I want to find, among 9 crystals of the NiAs type, one with a lattice parameter a of 3.6172 Å, within 0.0300 Å. I compute the candidates one after another with PBEsol in Quantum ESPRESSO.

I use the known mean atomic mass of each candidate, given in this table:

```
candidate  mean atomic mass (u)
LaS                       85.48
GaAs                      72.32
AuSn                     157.84
SbS                       76.91
AuHg                     198.78
CrTe                      89.80
GaP                       50.35
AgAs                      91.40
MoP                       63.46
```

I guide the choice by a trend seen in earlier results for crystals of the NiAs type: those with a higher mean atomic mass mostly have a larger lattice parameter a. The first candidate is MoP, which gives 3.1929 Å. Too low. The next candidate has a higher mean atomic mass: AgAs (91.40 u). The result is 4.0469 Å. Linear estimate from the last two results: the target at a mean atomic mass near 77.34 u. The closest remaining candidate is SbS, with 76.91 u, and it yields 3.5495 Å. Since the result falls short of the target, I choose LaS, with a higher mean atomic mass of 85.48 u. It yields 3.9814 Å. Search closed without a match. From the results so far and the rule that guided the search, the wanted crystal should have a mean atomic mass between 76.91 u and 85.48 u, but none of the untried candidates falls in that range. The closest result was that of SbS, at 3.5495 Å.